Finding the biaxial strain in the (001) plane that gives BP (zinc blende) its wanted band gap

We ask at which biaxial strain in the (001) plane the band gap of BP (zinc blende) reaches 2.03 eV, within 0.02 eV, and answer this with calculations using GFN1-xTB in tblite 0.8.0. We restrict the runs to 0, +0.75, +1.5 and +2.25 %, and no intermediate settings are computed.

The search starts at 0 %, where the result is 2.08 eV.

With the first run at the edge of the range and its value too high, every remaining candidate lies on one side. The search turns to +0.75 % and obtains 1.96 eV. The target of 2.03 eV falls between the results for 0 % and +0.75 %, and no setting lies between these two. Neither result is within the tolerance. The best available choice is 0 %, with 2.08 eV, while a straight line between the two results reaches the target at about +0.31 %.